### Matching a wanted formation energy within crystals of three elements

The task is to pick out, from 9 crystals of three elements, one with a formation energy of -1.7822 eV/atom within 0.0700 eV/atom. The candidates are calculated singly with r2SCAN in VASP.

The table gives the known mean atomic mass of each candidate.

```
candidate,structure,mean atomic mass (u)
Zn2TeS,R3m,72.6
Ag2ClF,P4/mmm,67.5
MnCdSe2,Cm,81.3
TiNbO4,Cmmm,34.1
CdPdO2,P4/mmm,62.7
Al2AsP,F-43m,40.0
MgZnCu6,P4/mmm,58.9
NiAgIr2,P4mm,137.8
Y3InN4,C2/m,54.7
```

For crystals of three elements, past results suggest that a higher formation energy usually comes with a higher mean atomic mass. We pick candidates with that in mind.

1. We began with MgZnCu6, whose formation energy comes out at -0.0536 eV/atom.
2. To bring the value down to the target, we chose a crystal with a lower mean atomic mass, namely TiNbO4 at 34.1 u. The result is -3.0906 eV/atom.
3. A linear estimate from the last two results points to a mean atomic mass near 44.8 u. The nearest remaining candidate is Al2AsP (40.0 u), which gives -0.6819 eV/atom.

The search ends here without a match. Going by the results so far and the rule that guided the search, the crystal we want should have a mean atomic mass between 34.1 u and 40.0 u, but none of the untried candidates falls in that range. The closest result came from Al2AsP, at -0.6819 eV/atom.